## Picking a crystal by its volume per atom: a look at crystals of space group P-6m2

Out of 14 crystals of space group P-6m2, which one comes to a volume per atom of 11.42 Å³, within 0.30 Å³? We check the candidates one after another with GFN1-xTB in tblite. The mean atomic mass of every candidate is already known:

\begin{tabular}{lr}
\hline
candidate & mean atomic mass (u) \\
\hline
GeC7 & 19.6 \\
AlB7P8 & 21.9 \\
GeSn & 95.7 \\
ScB7P8 & 23.0 \\
ZrTi7S8 & 42.7 \\
NbW3S8 & 75.1 \\
WMo3Se8 & 92.0 \\
HfW3S8 & 82.2 \\
AlB7As8 & 43.9 \\
PtRu9 & 110.5 \\
TiWMo2Se8 & 87.9 \\
TaW3S8 & 82.4 \\
AlB7N8 & 13.4 \\
TaW2MoS8 & 75.1 \\
\hline
\end{tabular}

Past results for crystals of space group P-6m2 point the way, since a higher mean atomic mass in these crystals has mostly come with a larger volume per atom.

1. First up is PtRu9, and its volume per atom is 14.56 Å³.
2. The result is above the target, so we turn to a crystal with a lower mean atomic mass, namely TiWMo2Se8 (87.9 u), which gives 19.51 Å³.
3. So TiWMo2Se8 went the wrong way. The rule of thumb does not always hold, and the mean atomic mass is only part of the picture. To bring the result down, we pick a crystal with a lower mean atomic mass, namely ScB7P8 at 23.0 u. The calculation gives 15.49 Å³.
4. The value lies above the target. A crystal with a lower mean atomic mass should help, so AlB7N8 (13.4 u) is next, giving 10.27 Å³.
5. The last two results, joined by a straight line, reach the target at a mean atomic mass of about 15.5 u. Among the remaining crystals, GeC7 is nearest with 19.6 u, giving 11.43 Å³.

That matches the target of 11.42 Å³, so this crystal is the one the search was after.